My goal was a strain normal to the plane of -1.08 % for Ni6SiGe (P4/mmm), within 0.20 %, by adjusting the biaxial strain in the (001) plane. I did the calculations in UPET at the PET-OMAD-S level. Runs are possible only at -2, -1, +1 and +2 %.

Starting at -2 %, I got a value of 2.00 %. The last result was too high, and since a crystal that is stretched in a plane usually gets thinner across it, -1 % was the sensible next setting. That run gave 1.05 %. A straight line through the last two runs reaches the target at about +1.2 %. The nearest setting I could use was +1 %, and it gave -1.08 %. Close enough to the target, so I stopped here.

Here is the full list of runs, in the order I ran them.

| strain (%) | normal strain (%) |
|---|---|
| -2 | 2.00 |
| -1 | 1.05 |
| 1 | -1.08 |